### Matching a desired shear modulus within a set of crystals that contain iodine

This search goes through 11 crystals that contain iodine to find one with a shear modulus of 27 GPa within 1 GPa. The calculations use PBE+D3(BJ) in VASP, one crystal at a time. Earlier calculations provide the mean nearest-neighbour distance for every candidate, as summarised below.

```
candidate  structure  mean nearest-neighbour distance (Å)
CdI2            R-3m                                3.001
BiSbI6            R3                                3.041
BiIO          P4/nmm                                2.692
ZrHf3P4I4       P3m1                                2.676
Sn2I3Br         P3m1                                3.126
AgSbI4          P3m1                                3.047
LiBiI4          C2/m                                2.996
LuScI2O2        P4mm                                2.509
Cu2ICl          P4mm                                2.466
ZrIN            Pmmn                                2.414
Sn3PbI8        P-3m1                                3.193
```

Earlier results for crystals that contain iodine show that those with a larger mean nearest-neighbour distance mostly have a lower shear modulus. This guides the choice of the next candidate.

A first calculation, for LuScI2O2, yields 25 GPa.

This is too low, so a crystal with a smaller mean nearest-neighbour distance is next: Cu2ICl, whose mean nearest-neighbour distance is 2.466 Å. It gives 10 GPa.

This does not follow the rule of thumb: Cu2ICl takes the result away from the target. Other factors besides the mean nearest-neighbour distance play a part, and the search goes on. To bring the value up, we go to a smaller mean nearest-neighbour distance. The candidate ZrIN, at 2.414 Å, gives 27 GPa.

This crystal is the one sought, and the search ends with three runs in total.